Aim of these runs: find the pressure at which the lattice parameter a of CuAu2Sn3 (R-3c) comes to 7.317 Å within 0.006 Å. Method: PBEsol, program: the unnamed code. I can only run the calculations at 0, 1.5, 3 and 4.5 GPa.

The first setting I try is 0 GPa. Result: 7.432 Å. Pressure usually shortens the lattice parameters. With the current value too high, that points me to 3 GPa, and the run there gives 7.353 Å. A straight line through the last two runs reaches the target at about 4.4 GPa. The nearest available setting is 4.5 GPa, which gives 7.317 Å. This is close enough to 7.317 Å, and the search ends.